We look for the share of N replaced by P at which Hf5CN4 (I4/m) has a volume per atom of 13.032 Å³, within 0.300 Å³, and run r2SCAN calculations in VASP 6.6.1 to find it. We pick the answer from 0, 25, 50, 75 and 100 %, because those are the only settings we can run.

We begin with 0 %, which gives 11.673 Å³. Our first run sits at an extreme setting, and its value comes out too low. Only settings on one side remain, so we try 25 % next, which gives 12.935 Å³. This meets the target of 13.032 Å³ within the tolerance, which ends the search after two runs.